Selecting a crystal with a set formation energy from crystals of space group Pmm2

Goal: a formation energy of -1.361 eV/atom, within 0.100 eV/atom, among 16 crystals of space group Pmm2. One candidate per run, calculated with PBE in VASP 6.6.1. The table lists the mean nearest-neighbour distance for each candidate, taken from earlier calculations.

| candidate | mean nearest-neighbour distance (Å) |
|---|---|
| YSc6AlN8 | 2.2247 |
| CaTi2PbO6 | 1.9728 |
| Sn4Te2SeS | 2.9849 |
| Hf3Ti4NbSi8 | 2.6404 |
| ZnCd3S4 | 2.4646 |
| Ag3Ir | 2.7592 |
| ZrHf2CrN4 | 2.2097 |
| Co7W | 2.4730 |
| Co4Cu5Pt3 | 2.5393 |
| Mg2HfTiO6 | 1.9300 |
| MnFe3CoPd3 | 2.6108 |
| Ba2NbFeO6 | 2.1500 |
| MgCd2SnO4 | 2.0928 |
| ZrHfPb2S6 | 2.5237 |
| Co5Cu3 | 2.4655 |
| TiTaC2 | 2.2390 |

For crystals of space group Pmm2, the formation energy is mostly higher where the mean nearest-neighbour distance is larger, according to earlier results. The next candidate is chosen on this basis. The first candidate is Ba2NbFeO6, with a formation energy of -2.498 eV/atom. The result lies below the target, so the search moves to a larger mean nearest-neighbour distance. Co5Cu3, at 2.4655 Å, gives 0.123 eV/atom. The last two results give a linear estimate of about 2.2869 Å for the mean nearest-neighbour distance, so TiTaC2, at 2.2390 Å, is next. It gives -0.195 eV/atom. Since the value is too high, the next candidate is ZrHf2CrN4, whose mean nearest-neighbour distance is smaller (2.2097 Å). Result: -1.401 eV/atom. This crystal is the match, found after four runs.